Exercise: search 10 single layers for a net spin moment per atom of 0.49 μB. The tolerance is 0.02 μB. We calculate one candidate at a time with LDA in VASP 6.6.1. All crystal structures had been optimized with PBEsol before the calculations. The table lists the density of states near the Fermi level of each candidate. These values come from earlier calculations.

```
candidate  DOS within 0.2 eV of the Fermi level (states/eV per atom)
Hf2VSnS8                                                        0.37
FeRhO4                                                          0.91
V3Se4S2                                                         0.72
FeBiSbTe4                                                       1.02
FeCoO4                                                          0.68
YVS6                                                            0.38
FeNiO4                                                          0.39
Hf2MoSnS8                                                       0.48
NiO                                                             0.96
FeCuO4                                                          0.45
```

For single layers, earlier results link the density of states near the Fermi level to the net spin moment per atom. A higher density of states near the Fermi level mostly comes with a larger net spin moment per atom. The search follows this trend.

First we take FeRhO4. Its net spin moment per atom is 0.33 μB. This is too low. So we choose a crystal with a higher density of states near the Fermi level: FeBiSbTe4, with 1.02 states/eV per atom. It gives 0.51 μB. The tolerance is met. We have found the crystal after two runs.